## Al3As2P (P3m1): biaxial strain in the (10-10) plane required for a target mean nearest-neighbour distance

At which biaxial strain in the (10-10) plane does the mean nearest-neighbour distance of Al3As2P (P3m1) come to 2.3932 Å, within 0.0020 Å? This is determined with PET-OMat-S+D3(BJ) in UPET 0.3.1. Calculations are available only at -2, -1, 0, +1 and +2 %.

The calculation at 0 % comes first and gives 2.4054 Å. Because stretching a crystal usually moves its atoms apart, a value that is too high calls for -2 %. This gives 2.3819 Å.

A linear estimate from the last two runs puts the target at about -1.0 %. The nearest setting available is -1 %, which gives 2.3934 Å. The target of 2.3932 Å is thus met within tolerance, after three runs.